The target is a volume per atom of 16.4 Å³ for Si2SnC (Pmm2), with a tolerance of 0.1 Å³. The pressure is varied, and each setting is calculated with optB88-vdW in VASP. Only the values 0, 2.5, 5 and 10 GPa can be sampled in the calculations.

At 0 GPa, the first run gives 17.9 Å³. The value is too high at this point. We moved to 2.5 GPa, since pressure lowers the volume per atom. The new value is 17.4 Å³. The last step went the right way but not far enough. The next run is at 10 GPa, further on, and gives 16.4 Å³. This value is close enough to the target. The search is complete after three runs.

The runs are collected in the table that follows, in the order they were carried out.

| pressure (GPa) | volume per atom (Å³) |
|---|---|
| 0 | 17.9 |
| 2.5 | 17.4 |
| 10 | 16.4 |